We looked for an electron affinity of 5.1 eV, within 0.1 eV, among 13 films that contain aluminium. One candidate at a time was calculated with PBE+D3(BJ) in SIESTA 5.4.2. Structural relaxation was carried out earlier with a separate method, PBEsol. The band gap of each candidate is known from earlier calculations and is listed below.

\begin{tabular}{lrrr}
\hline
candidate & crystal structure & film & band gap (eV) \\
\hline
AlP(10-10) & wurtzite & 10.0 Å & 1.83 \\
Al2GaSb3(11-20) & – & 9 Å, Sb at the surface & 0.70 \\
Al4Ga2Bi3Sb3(11-20) & – & 9 Å, Bi at the surface & 0.54 \\
GaAlN2(110) & P4/mmm & 4.1 Å & 1.22 \\
Al2GaAs3(100) & I-4m2 & 4.0 Å & 1.84 \\
Al4Ga2Sb3As3(11-20) & – & 9 Å, As at the surface & 0.85 \\
AlInCu2O4(10-10) & P-3m1 & 13.3 Å & 0.48 \\
Al4AsP3(010) & Cm & 5.9 Å & 0.30 \\
GaAlAs2(11-20) & P3m1 & 12.0 Å & 1.23 \\
Al5As2P3(100) & Imm2 & 5.9 Å & 0.25 \\
AlIn2Sb3(100) & I-4m2 & 9.1 Å & 0.80 \\
AlIn2P3(100) & Imm2 & 8.1 Å & 1.43 \\
AlGa2As3(100) & Imm2 & 6.0 Å & 0.26 \\
\hline
\end{tabular}

The search is guided by a trend seen in earlier results for films that contain aluminium. In these, a larger band gap is mostly accompanied by a smaller electron affinity.

Al4Ga2Bi3Sb3(11-20) was calculated first and gave an electron affinity of 3.6 eV. The value was too low. The next candidate, Al5As2P3(100), has a smaller band gap of 0.25 eV, and it gave 5.0 eV. It is therefore the crystal that was looked for. The search required two runs.